The aim is to identify the strain along [100] under uniaxial stress for which the density of CoNi2Cu3Sn2 (Pm) equals 10.004 g/cm³ to within 0.009 g/cm³. This is addressed by calculations with SIESTA at the LDA level. The settings accessible to the calculations are restricted to -3, -1.5, 0, +1.5 and +3 %.

At +3 %, a value of 9.828 g/cm³ is obtained. Because stretching a crystal usually lowers its density, and the current value is too low, the search was moved to +1.5 %. There, 9.877 g/cm³ was obtained. The straight line through the two latest values crosses the target at roughly -2.4 %. Accordingly, -3 % is chosen as the nearest available setting, and 10.009 g/cm³ is obtained. Since the deviation from 10.004 g/cm³ is within the tolerance, this setting was accepted and the search was terminated after three runs.